The goal is a minimum direct gap of 3.537 eV, within 0.100 eV. There are 13 crystals that contain indium to choose from, and each is calculated with HSE06@PBE in GPAW only when needed. Before these calculations, the structures had been relaxed with another method, PBEsol.

The following table gives the mean atomic mass, which is known in advance for all candidates:

| candidate | structure | mean atomic mass (u) |
|---|---|---|
| AlIn2As3 | Cc | 80 |
| AlInB2P4 | Amm2 | 36 |
| Ga2In2As3P | Fmm2 | 78 |
| Al3InN4 | P6_3mc | 31 |
| Al2InBP4 | Pmm2 | 38 |
| Al2In2AsP3 | Amm2 | 56 |
| Al2InN3 | Cmc2_1 | 35 |
| In2O3 | Pnma | 56 |
| Al2GaIn2P5 | C2 | 51 |
| AlGaIn2O6 | R-3 | 42 |
| YAl2InN4 | Pmmm | 39 |
| Al2GaInAs3P | Amm2 | 62 |
| RbCaInP2 | P-4m2 | 60 |

In earlier results for crystals that contain indium, crystals with a higher mean atomic mass mostly show a smaller minimum direct gap. That is the rule used here to select candidates.

1. Starting with Al2GaInAs3P, the result is 1.226 eV.
2. Since the result is too low, we pick a crystal with a lower mean atomic mass, namely Al3InN4 (31 u), and get 3.905 eV.
3. Drawing a straight line through the last two results gives a mean atomic mass of about 35 u. The closest remaining candidate is Al2InN3, at 35 u, which gives 3.470 eV.

This crystal matches the target of 3.537 eV within the tolerance, so it is the one we were looking for.